Target: a mean nearest-neighbour distance of 1.9814 Å for YScTa2O8 (P2), within 0.0008 Å, set by biaxial strain in the (010) plane. Runs use PET-OMat-S in UPET. The choice of setting is restricted to -0.75, 0, +0.75 and +1.5 %.

First run: +0.75 %, with 1.9864 Å. So far the value is too high, and stretching a crystal usually moves its atoms apart. This points to 0 %, which gives 1.9811 Å. This meets the target within the tolerance, and no further runs are needed. Interpolation between the runs puts exactly 1.9814 Å at about +0.042 %.